Problem: determine the pressure that gives Ni3Sn2S2 (R-3m) a density of 7.55 g/cm³ ± 0.03 g/cm³. Method: PBEsol, as run in VASP. Calculations are available only at the following settings: 0, 2.5, 5 and 7.5 GPa.

We begin at 0 GPa, which yields 7.17 g/cm³. Result so far: too low. Physical basis for the next step: pressure raises the density. Next setting: 2.5 GPa, giving 7.37 g/cm³. The last two results, joined by a straight line, meet the target at about 4.7 GPa. At 5 GPa, the available setting closest to this, the result is 7.54 g/cm³. The target is reached within the tolerance after three runs, and the search ends here.